## Search of crystals of two elements for a wanted maximum zone-centre phonon frequency without LO shift

The question is which of 8 crystals of two elements has a maximum zone-centre phonon frequency without LO shift of 155.3 cm⁻¹, within 20.0 cm⁻¹. The maximum zone-centre phonon frequency without LO shift is calculated with HSE06 in the unnamed code, one candidate at a time.

Here is the volume per atom for each candidate, taken from earlier calculations:

\begin{tabular}{lr}
\hline
candidate & volume per atom (Å³) \\
\hline
Al2Ru (Fddd) & 13.6 \\
Mo2C (CdI2 type) & 12.2 \\
PbS (rock salt) & 26.6 \\
Au3Pd (I4/mmm) & 16.9 \\
TiO2 (rutile) & 10.3 \\
In3Cu2 (P-3m1) & 19.7 \\
Y2O3 (P-3m1) & 13.4 \\
NbN (NiAs type) & 10.4 \\
\hline
\end{tabular}

Going by earlier results for crystals of two elements, those with a larger volume per atom mostly have a lower maximum zone-centre phonon frequency without LO shift. This guides which one to try.

A first run on Mo2C yields 630.6 cm⁻¹. To bring the value down, In3Cu2 is next, as its volume per atom is larger (19.7 Å³). The result is 166.3 cm⁻¹. Close enough: this is the crystal that was wanted.